**Picking one of the crystals of space group P4/mmm by its transverse speed of sound**

The question here is which of 14 crystals of space group P4/mmm has a transverse speed of sound of 1.915 km/s, within 0.100 km/s, where the transverse speed of sound is calculated with r2SCAN in VASP 6.6.1 one candidate at a time. Below, each candidate is shown with its mean atomic mass, known beforehand.

<table>
<tr><th>candidate</th><th>mean atomic mass (u)</th></tr>
<tr><td>AgPt</td><td>151</td></tr>
<tr><td>Al4Ni3Ag</td><td>49</td></tr>
<tr><td>ZrHfC2</td><td>73</td></tr>
<tr><td>TiNbC2</td><td>41</td></tr>
<tr><td>ZrAl</td><td>59</td></tr>
<tr><td>Mg3BN3</td><td>18</td></tr>
<tr><td>La2PN</td><td>81</td></tr>
<tr><td>HfTaGe2</td><td>126</td></tr>
<tr><td>Sr2Ti2O5</td><td>39</td></tr>
<tr><td>CaSnSe2</td><td>79</td></tr>
<tr><td>NaLaBiI</td><td>124</td></tr>
<tr><td>CoNi</td><td>59</td></tr>
<tr><td>GaInAs2</td><td>84</td></tr>
<tr><td>NiSi</td><td>43</td></tr>
</table>

For crystals of space group P4/mmm, earlier results suggest that the mean atomic mass and the transverse speed of sound mostly move in opposite directions, so those with a higher mean atomic mass tend to have a lower transverse speed of sound. This guides the choice.

A first calculation for GaInAs2 gives a transverse speed of sound of 2.360 km/s. The target lies below this value. The next crystal should have a higher mean atomic mass, and NaLaBiI, at 124 u, is chosen. Its result is 1.869 km/s. With this result the search is complete, as this crystal is the one we set out to find.